We want to find the biaxial strain in the (001) plane at which La2CoAuSb4 (P-4m2) has a density of 8.74 g/cm³, give or take 0.01 g/cm³. The runs use LDA in VASP 6.6.1. The choice is limited to -1.5, -0.75, 0, +0.75 and +1.5 %. Runs at other settings are not possible.

Our starting point is 0 %, which gives 8.83 g/cm³.

The result so far is too high, and stretching a crystal usually lowers its density. On that basis the search continues with +0.75 %, which returns 8.78 g/cm³.

Drawing a straight line through the last two results, we expect the target at about +1.35 %. The nearest setting we can use is +1.5 %, and it gives 8.74 g/cm³.

That is close enough to the target of 8.74 g/cm³, and the search stops after three runs.